Calculations with AM05 in SIESTA are used to find, among 14 films with (100) faces, a crystal whose maximum atomic spin moment equals 2.6 μB to within 0.1 μB. Only one candidate is calculated at a time. Structural relaxation was carried out with PBEsol before the calculations reported here. The candidates are listed below together with their density of states near the Fermi level, taken from earlier calculations.

```json
[
  {"candidate": "LaMnSi(100)", "crystal structure": "P4/nmm", "film": "10.0 Å", "DOS within 0.2 eV of the Fermi level (states/eV per atom)": 0.814},
  {"candidate": "LaFeGe3(100)", "crystal structure": "I4mm", "film": "4.3 Å", "DOS within 0.2 eV of the Fermi level (states/eV per atom)": 0.799},
  {"candidate": "CoRh(100)", "crystal structure": "–", "film": "8 Å, Co at the surface", "DOS within 0.2 eV of the Fermi level (states/eV per atom)": 1.502},
  {"candidate": "CoNiRh2(100)", "crystal structure": "–", "film": "8 Å, Ni at the surface", "DOS within 0.2 eV of the Fermi level (states/eV per atom)": 1.593},
  {"candidate": "Fe3Ni2(100)", "crystal structure": "C2/m", "film": "17.0 Å", "DOS within 0.2 eV of the Fermi level (states/eV per atom)": 1.110},
  {"candidate": "NbCrO4(100)", "crystal structure": "I-4m2", "film": "5.8 Å", "DOS within 0.2 eV of the Fermi level (states/eV per atom)": 0.269},
  {"candidate": "CoRh2Ru(100)", "crystal structure": "–", "film": "8 Å, Ru at the surface", "DOS within 0.2 eV of the Fermi level (states/eV per atom)": 1.551},
  {"candidate": "CoCu(100)", "crystal structure": "C2/m", "film": "12.1 Å", "DOS within 0.2 eV of the Fermi level (states/eV per atom)": 0.923},
  {"candidate": "Fe4Ni(100)", "crystal structure": "C2/m", "film": "5.7 Å", "DOS within 0.2 eV of the Fermi level (states/eV per atom)": 1.093},
  {"candidate": "Nb2MnCrP2(100)", "crystal structure": "Pmn2_1", "film": "7.0 Å", "DOS within 0.2 eV of the Fermi level (states/eV per atom)": 0.911},
  {"candidate": "RbMnTe2(100)", "crystal structure": "I-4m2", "film": "6.5 Å", "DOS within 0.2 eV of the Fermi level (states/eV per atom)": 0.368},
  {"candidate": "AlCoRh2(100)", "crystal structure": "–", "film": "8 Å, Al at the surface", "DOS within 0.2 eV of the Fermi level (states/eV per atom)": 1.151},
  {"candidate": "FeP(100)", "crystal structure": "Pnma", "film": "10.2 Å", "DOS within 0.2 eV of the Fermi level (states/eV per atom)": 0.783},
  {"candidate": "NbMnO4(100)", "crystal structure": "I-4m2", "film": "5.8 Å", "DOS within 0.2 eV of the Fermi level (states/eV per atom)": 0.144}
]
```

Earlier results for films with (100) faces show that those with a higher density of states near the Fermi level mostly have a smaller maximum atomic spin moment. This was used to guide the choice of candidates. A first calculation is performed for CoRh2Ru(100) and yields a maximum atomic spin moment of 1.3 μB. A crystal with a lower density of states near the Fermi level is required because the result lies below the target. CoCu(100), with a density of states near the Fermi level of 0.923 states/eV per atom, is calculated next and gives 1.6 μB. As the value falls short of the target, a candidate with a lower density of states near the Fermi level is chosen, namely NbCrO4(100) (0.269 states/eV per atom), which yields 2.7 μB. This crystal is thus the one sought, and no further candidates were calculated. In total, three runs were made.